The question is at which strain along [111] under uniaxial stress the volume per atom of CdTe (zinc blende) comes to 34.109 Å³, within 0.010 Å³. It was answered by calculations with PBEsol using VASP 6.6.1. Results can be obtained at -1, -0.5, 0, +0.5 and +1 %, and at no other settings.

A first run was made at 0 % and gave 34.216 Å³. Because stretching a crystal usually gives it more volume, a value that is too high indicates on which side the next setting should lie. Accordingly, −0.5 % was tried, with a result of 34.148 Å³. A linear estimate from the last two runs places the target near −0.79 %. The run was made at −1 %, the closest setting available, and gave 34.078 Å³. The search was concluded without success. Neighbouring settings −1 % and −0.5 % give results on either side of 34.109 Å³, but outside the tolerance. A linear estimate puts the target at roughly −0.78 %, while the best available result is 34.078 Å³, for −1 %.